Calculations with HSE06@PBE in GPAW are used to identify, among 9 films that contain arsenic, a crystal with an ionisation energy of 5.03 eV, within 0.03 eV. Candidates are taken one at a time. Structural relaxation preceded these calculations and was performed with PBE. The candidates and their band gaps, taken from earlier calculations, are as follows.

```
candidate              crystal structure                     film  band gap (eV)
As2Te3(100)                         C2/m                   20.9 Å            0.9
AlInAs2(11-20)                       R3m                    8.4 Å            1.8
Ga5In10Sb4As11(11-20)                  –  11 Å, Sb at the surface            1.1
Al4Ga2As3P3(100)                       –    8 Å, P at the surface            1.9
Al3SbAs2(110)                          –  12 Å, Sb at the surface            1.1
Al3GaAs3P(010)                        Cm                   10.0 Å            1.5
AlAs(10-10)                     wurtzite                    7.0 Å            2.3
Al5GaAs6(10-10)                     P31m                   12.1 Å            2.0
Ga3SbAsP(100)                       Imm2                    8.2 Å            1.3
```

The choice was guided by a trend found in earlier results for films that contain arsenic: where the band gap is larger, the ionisation energy is mostly higher as well.

The first candidate is Al3GaAs3P(010), with a calculated ionisation energy of 5.72 eV. To lower the result, a candidate with a smaller band gap is selected: As2Te3(100) (0.9 eV), giving 5.05 eV. This crystal is therefore the one sought.